Screening films with (010) faces for a particular ionisation energy

Here, 13 films with (010) faces are candidates for an ionisation energy of 6.27 eV, with a tolerance of 0.10 eV. Their ionisation energies are calculated singly with PBE, run in VASP, until one fits.

Each candidate's mean nearest-neighbour distance is known from earlier work of this kind and is shown in the following table.

```
candidate       crystal structure    film  mean nearest-neighbour distance (Å)
TaGaO4(010)                Pmc2_1   5.0 Å                                1.960
GeSnN2(010)                  Ima2   3.9 Å                                1.883
AlGaSbAs(010)                  Cm   8.4 Å                                2.519
HfO2(010)                  P2_1/c   7.8 Å                                2.015
Al4As3F3(010)                  Cm   5.9 Å                                2.068
TaNbO5(010)                P2_1/m   5.8 Å                                1.875
Cd3TeSeS(010)                  Cm   6.6 Å                                2.597
NbVO5(010)                     Cm   5.6 Å                                1.737
Sb2Te2Se(010)                  Cm   8.4 Å                                2.732
Al2AsP(010)                    Cm  11.9 Å                                2.387
Pb6SeS5(010)                 C2/m  19.2 Å                                2.873
AlGa2As3(010)                Imm2  12.2 Å                                2.470
Ge2Sb2Te5(010)                 Cm  12.2 Å                                2.802
```

Previous results for films with (010) faces reveal that the mean nearest-neighbour distance and the ionisation energy tend to move in opposite directions, those with a larger mean nearest-neighbour distance mostly having a lower ionisation energy. This helps to narrow the search.

The first calculation, for Pb6SeS5(010), yields 4.34 eV. The result falls short of the target, and the search turns to a smaller mean nearest-neighbour distance. The choice is Al4As3F3(010), at 2.068 Å, which yields 5.52 eV. Since the value is too low, the next candidate should have a smaller mean nearest-neighbour distance. NbVO5(010), with 1.737 Å, gives 7.11 eV. Linear estimation gives a mean nearest-neighbour distance of about 1.912 Å for the target. Among the candidates left, GeSnN2(010) lies nearest at 1.883 Å, and its result is 4.95 eV. A linear estimate from the last two results gives a mean nearest-neighbour distance of about 1.794 Å. TaNbO5(010) is nearest among those left. Its mean nearest-neighbour distance is 1.875 Å, and it gives 6.21 eV. The result identifies this crystal as the one sought, which concludes the search.